For Zn3SeS2 (P3m1), at which biaxial strain in the (0001) plane does the band gap come to 2.02 eV within 0.01 eV? This is settled by r2SCAN calculations in GPAW. We can run at 0, +1.5, +3 and +4.5 % and at no other settings.

A first calculation at 0 % comes out at 2.04 eV.

Value too high on the first run, at the limit of the range. With only one side left to try, +3 % is the obvious next step. It returns 1.98 eV.

Drawing a straight line through the last two points puts the target near +1.0 %. We run the nearest available setting, +1.5 %, and get 2.02 eV.

This meets the target of 2.02 eV to within the tolerance, and the search ends.

Table of runs below, listed in the order they were carried out.

```
strain (%)  band gap (eV)
0                    2.04
3                    1.98
1.5                  2.02
```